The density of WSiGe (I4mm) is to be brought to 10.909 g/cm³, within 0.030 g/cm³, by choosing the biaxial strain in the (001) plane. The calculations use UPET with PET-OMat-S. Calculations can be done at -3, -2, -1 and 0 % and at no other setting.

Starting at 0 %, the result is 10.838 g/cm³. It is known that stretching a crystal usually lowers its density. With the current value too low, the search continues at -2 %, which yields 11.174 g/cm³. Since the target falls between the results at -2 % and 0 %, a run at -1 %, which lies between the two, comes next and gives 11.009 g/cm³. Since -1 % and 0 % are neighbours and their results bracket 10.909 g/cm³ without either falling within the tolerance, the search stops here. Of the two, 0 % is closer, at 10.838 g/cm³, and a straight line between them meets the target at about -0.4 %.